**Picking a crystal by its formation energy among crystals with the spinel structure that contain sulfur**

Here's the question. We have 11 crystals with the spinel structure that contain sulfur. Which one has a formation energy of −0.69 eV/atom, within 0.02 eV/atom? We calculate the formation energy with PET-OMat-S in UPET, one candidate at a time. Here is what earlier calculations give for the mean nearest-neighbour distance of each candidate.

```
candidate,mean nearest-neighbour distance (Å)
Co2CuS4,2.253
Co2PdS4,2.266
Ga2CdS4,2.501
Cr2CuS4,2.297
CaCo2S4,2.356
ZnCo2S4,2.277
Sc2CdS4,2.561
In2CdS4,2.595
Al2CdS4,2.458
ZnAl2S4,2.374
CuIr2S4,2.341
```

For crystals with the spinel structure that contain sulfur, a larger mean nearest-neighbour distance mostly goes with a lower formation energy. That is what earlier results show. So it guides our choice.

1. First candidate: Co2PdS4. Result: −0.41 eV/atom.
2. That's above the target. We go for a larger mean nearest-neighbour distance: CaCo2S4, with 2.356 Å. Result: −0.69 eV/atom.

So this is the crystal we were looking for.